Among 11 crystals of three elements, I search for a density of 4.32 g/cm³ within 0.20 g/cm³, using MACE-MPA-0+D3(BJ) in MACE for one candidate after another. Below, the candidates are listed with their known mean atomic mass.

| candidate | structure | mean atomic mass (u) |
|---|---|---|
| Si3GeS8 | I-42m | 34.4 |
| MgGeO3 | R-3c | 29.0 |
| W2TeS3 | Imm2 | 98.6 |
| ZrGeO4 | P4/nbm | 38.0 |
| Hf3Se2S4 | Cm | 91.3 |
| Mg2BrCl3 | Cm | 39.1 |
| NbCu3Te4 | P-43m | 99.2 |
| Mg3ZnO4 | R-3m | 25.3 |
| GaBAs2 | R3m | 57.6 |
| CsPbBr3 | cubic perovskite | 116.0 |
| SiPbO3 | Cmcm | 56.7 |

Among crystals of three elements, those with a higher mean atomic mass have mostly shown a higher density in earlier results. I relied on this when selecting candidates. Starting with CsPbBr3, I obtain a density of 4.59 g/cm³. Since the value is above the target, I choose NbCu3Te4, whose mean atomic mass is lower at 99.2 u. Its result is 6.54 g/cm³. Contrary to the rule of thumb, NbCu3Te4 took the value further from the target. The mean atomic mass clearly does not decide everything, and I go on. To bring the value down, I pick GaBAs2, with a lower mean atomic mass (57.6 u), and get 5.28 g/cm³. The last two results, joined by a straight line, suggest a mean atomic mass of about 25.9 u. I take Mg3ZnO4 (25.3 u) as the nearest candidate left and get 4.43 g/cm³. So this crystal is the one I was looking for, found after four runs.